## Matching a required effective electron mass within crystals of space group P3m1

Candidates: 12 crystals of space group P3m1. The effective electron mass of each is calculated in turn with PBE in FLEUR MaX-R8.1 until one reaches 0.91 mₑ within 0.04 mₑ. Structures: relaxed in advance with PBEsol, not with the method used for these values.

Band gap for each candidate, from earlier calculations:

```
candidate  band gap (eV)
CdSiCS               0.7
ScInN2               1.5
ZnBeTeSe             1.4
YGa2N3               1.4
ScAl3N4              3.1
NaBiTeSe             0.8
ZnHgS2               0.5
CaMg2BiAs            0.6
BaInAs               0.5
LaScO3               3.6
ScAlB2N4             2.0
SrAlGeH              0.6
```

Among crystals of space group P3m1, band gap and effective electron mass mostly rise together in earlier results: a larger band gap goes with a larger effective electron mass. The search uses this.

First run: CaMg2BiAs, giving 0.09 mₑ. The last value is too low. Moving to a larger band gap, the next candidate is ScAl3N4, with 3.1 eV. It gives 0.93 mₑ. This crystal is the one sought. The search is complete.